The task is to find a crystal with a maximum zone-centre phonon frequency without LO shift of 750.7 cm⁻¹, within 20.0 cm⁻¹. There are 10 crystals of space group Pmmm to choose from. We calculate them one by one with SevenNet-l3i5 in SevenNet 0.13.0. Earlier calculations give the volume per atom of each candidate. The table below lists them.

```
candidate   volume per atom (Å³)
AlCuPbAs2                  26.16
AlCuGeAs2                  20.75
Co2AgIr                    13.74
TiNbV2O8                   11.05
Fe3Ni7PdPt                 11.89
Mn3Ni7PdPt                 12.16
Sc2ZrAs2S2                 21.57
AlCuSnAs2                  23.98
KNaTaNbO6                  12.99
Ti2Pb2N3F3                 13.35
```

For crystals of space group Pmmm, earlier results link volume per atom and maximum zone-centre phonon frequency without LO shift. Where the volume per atom is larger, the maximum zone-centre phonon frequency without LO shift is mostly lower. This helps us pick candidates.

First we calculate AlCuSnAs2. Its maximum zone-centre phonon frequency without LO shift is 255.9 cm⁻¹. This is too low. So we pick a crystal with a smaller volume per atom: KNaTaNbO6, with 12.99 Å³. It gives 849.2 cm⁻¹. Linear estimate puts the volume per atom at about 14.81 Å³, so Co2AgIr (13.74 Å³) is next. It gives 214.2 cm⁻¹. Too low. We need a smaller volume per atom, so we take Ti2Pb2N3F3 (13.35 Å³). It gives 769.0 cm⁻¹. It is within the tolerance, so the search ends with this crystal.